Screening crystals that contain indium for a target minimum direct gap

Goal: among 14 crystals that contain indium, find one with a minimum direct gap of 2.819 eV within 0.200 eV. The minimum direct gap is computed with HSE06 in VASP 6.6.1 for one candidate after another. The geometries come from an earlier relaxation with PBE.

The mean atomic mass of each candidate is known in advance, as listed here.

```
candidate  structure  mean atomic mass (u)
ScInO3      P6_3/mmc                 41.55
K2InAgCl6      Fm-3m                 51.36
Sc2AlInN4       P2/m                 35.97
Al3InO6           R3                 29.18
YScInN3        P-3m1                 48.45
ScInCu2O4      P-3m1                 43.86
AlGaInAs3       Imm2                 72.72
AlInSbP         P3m1                 73.63
LiInTe2         P3m1                 94.24
ScAl2InN4      P-42m                 33.72
Y3InN4          R-3m                 54.70
AlInCu2S4      P-3m1                 49.64
Cs2ScInF6      Fm-3m                 53.96
AlGaInP3        Imm2                 50.74
```

Earlier results for crystals that contain indium show that those with a higher mean atomic mass mostly have a smaller minimum direct gap. This relation guides the choice among the candidates. For YScInN3, the first candidate, I get 2.009 eV. The value lies below the target, which points to a lower mean atomic mass. The next candidate is ScInO3, with 41.55 u, and it yields 3.701 eV. Linear estimate from the last two results: a mean atomic mass of about 45.15 u. Nearest remaining candidate: ScInCu2O4, with 43.86 u. Result: 2.880 eV. That is within tolerance of the target, so this is the crystal the search was for.